Of 16 crystals that contain aluminium, the one whose minimum direct gap equals 1.22 eV to within 0.10 eV is to be identified. Calculations are done singly, with SCAN using VASP 6.6.1. Structural relaxation was carried out separately, with PBE, before the present calculations.

The candidates and their known values of the mean atomic mass are listed below.

```
candidate         mean atomic mass (u)
AlInO3 (R32)                      38.0
AlGa2As3 (Cm)                     65.2
MgAl2N2 (R-3m)                    21.3
ScAlN2 (P3m1)                     25.0
Al2Ga2AsP3 (R3m)                  45.2
NaAlO2 (Pna2_1)                   20.5
Al4GaP5 (R3m)                     33.3
GaAlAs2 (P-4m2)                   61.6
Al2GaBN4 (Cm)                     23.8
AlBSbAs (P3m1)                    58.6
Y2Sc2AlN5 (I4mm)                  36.5
Al5AsP4 (Imm2)                    33.4
Al5Sb4P (R3m)                     65.3
YScAlN3 (C2/m)                    33.8
HfAl2PbO6 (Imm2)                  53.6
AlGaInN3 (P3m1)                   42.3
```

Previous results for crystals that contain aluminium point to an opposing tendency, namely that a higher mean atomic mass mostly accompanies a smaller minimum direct gap. This informs the choice.

For Al2Ga2AsP3, the first candidate, the calculation gave 1.65 eV. As the value is too high, the search moved to a higher mean atomic mass, choosing HfAl2PbO6 (53.6 u). The calculation gave 3.77 eV. The result for HfAl2PbO6 moved away from the target, contrary to the rule of thumb. The mean atomic mass is evidently not the sole factor. The search continues. As the value is too high, the search moved to a higher mean atomic mass, choosing Al5Sb4P (65.3 u). The calculation gave 0.50 eV. The straight line through the two latest results met the target at a mean atomic mass of about 62.7 u, and GaAlAs2, at 61.6 u, was the nearest candidate left. It gave 1.19 eV. This identifies the crystal in question, and no further candidates were examined.